Search over biaxial strain in the (001) plane for a target density in Al2CuRh (P4/mmm)

At which biaxial strain in the (001) plane does the density of Al2CuRh (P4/mmm) come to 6.75 g/cm³, within 0.01 g/cm³? This is determined by calculations with PBE in VASP 6.6.1. No settings other than -2, -1, 0, +1 and +2 % can be run.

The first run, at 0 %, gives 6.79 g/cm³. Status: the value is too high. It is known that stretching a crystal usually lowers its density. Setting +1 % lies on the side this indicates, and its result is 6.75 g/cm³. That meets the target of 6.75 g/cm³ within the set tolerance, so no further runs are needed.